### Searching for a wanted minimum direct gap across crystals that contain indium

Here we search among 9 crystals that contain indium for a minimum direct gap of 3.1 eV. A result within 0.3 eV counts as a match. We calculate the candidates one after another with G0W0@PBEsol in VASP. These calculations did not relax the structures themselves. The structures had already been relaxed with r2SCAN.

The following table gives the mean atomic mass of each candidate. These values are known before the search begins.

```
candidate          mean atomic mass (u)
YInF6 (P4/mmm)                    39.71
InCdS2Cl (P2/m)                   65.36
Na3InF6 (Fm-3m)                   29.78
MgHfIn2O6 (P-3m1)                 52.84
AlGaIn2P4 (Cm)                    56.28
InBN2 (P-4m2)                     38.41
AlInSbAs (Pmm2)                   84.62
AlIn3N4 (Pm)                      53.43
ScAl2InN4 (P2/m)                  33.72
```

Let us use what is already known about crystals that contain indium. For these crystals, earlier results show that a higher mean atomic mass mostly comes with a smaller minimum direct gap, and this helps us decide which candidate to try. Our first choice is YInF6, and the calculation gives 8.8 eV. The result is above the target. Moving to a higher mean atomic mass leads to InCdS2Cl, whose mean atomic mass is 65.36 u. The calculation gives 1.5 eV. Joining the last two results with a straight line points to a mean atomic mass near 59.74 u. We choose AlGaIn2P4, whose mean atomic mass of 56.28 u is closest, and get 1.9 eV. Too low, so next comes MgHfIn2O6 with a lower mean atomic mass of 52.84 u, giving 2.8 eV. This lies close enough to 3.1 eV, so the search ends with this crystal after four runs.